**Share of Ni replaced by Cu required for a given lattice parameter a in Mn2Ni5Pt (P4/mmm)**

The share of Ni replaced by Cu giving a lattice parameter a of 3.6769 Å ± 0.0020 Å for Mn2Ni5Pt (P4/mmm) is sought. Runs are made with r2SCAN in VASP. Only the settings 0, 5, 10 and 20 % are available for calculation.

The first run is made at 0 %. Result: 3.6355 Å. 10 % was chosen next, because the first run, made at one end of the range, had given a value that was too low and left settings on only one side. It gave 3.6643 Å. The value moved toward the target without reaching it. At 20 %, further along, 3.6780 Å is obtained. The result lies within the tolerance of the target, so the search was ended after three runs. For exactly 3.6769 Å, interpolation between runs gives about 19.20 %.